We want to find the pressure at which Al2Sb4As3P3 (P3m1) has a volume per atom of 25.58 Å³, give or take 0.20 Å³. To get there, we run PET-OMAD-S+D3(BJ) in UPET 0.3.1. We can only run it at 0, 1, 2, 3 and 4 GPa, so those are the settings to pick from.

The first run, at 2 GPa, gives 25.07 Å³. So far the result is too low. The physics helps here: pressure lowers the volume per atom. Following that, we pick 0 GPa, which comes out at 26.70 Å³. If you draw a straight line through the last two points, it reaches the target near 1.4 GPa. So we go to 1 GPa, the closest available, and get 25.86 Å³. Neither 1 GPa nor 2 GPa gets within the tolerance of the target, even though 25.58 Å³ falls between their results and there is no setting in between. Of the two, 1 GPa comes closest, at 25.86 Å³. Drawing a line between them, we'd expect to reach the target near 1.4 GPa.